The question addressed here is at which biaxial strain in the (0001) plane the minimum direct gap of Ge3N4 (P6_3/m) reaches 2.34 eV, within 0.02 eV, and it is answered by LAK calculations in VASP 6.6.1. The calculations start from crystal structures that had already been relaxed with PBE. Calculations are available only at -1, -0.5, 0, +0.5 and +1 %, so the answer can be given only in terms of these settings.

The first setting tried is 0 %, which gives 2.57 eV. This is too high, and a single run does not show in which direction the setting should move, so a second run is made at -0.5 %, giving 2.68 eV. A linear estimate based on the last two runs puts the target near +1.05 %. Since the closest setting available is +1 %, the run is made there, with a result of 2.34 eV. This falls within the tolerance around the target of 2.34 eV, so the search closes after three runs.

The runs described above are collected in the table below, in the order in which they were carried out.

```
strain (%)	minimum direct gap (eV)
0	2.57
-0.5	2.68
1	2.34
```